We determine the pressure at which YScAlN3 (I4mm) attains a volume per atom of 11.61 Å³ to within 0.04 Å³, using PBE in Quantum ESPRESSO. Runs can be carried out only at 0, 3, 6, 9 and 12 GPa, with no intermediate settings.

At 0 GPa, the initial calculation yields 12.01 Å³. The value obtained so far is too high. It is known that pressure lowers the volume per atom, so the search moves to 3 GPa and obtains 11.80 Å³. A straight line through the last two runs reaches the target at about 5.7 GPa. The nearest available setting, 6 GPa, gives 11.61 Å³. No further adjustment is required, as this result meets the tolerance.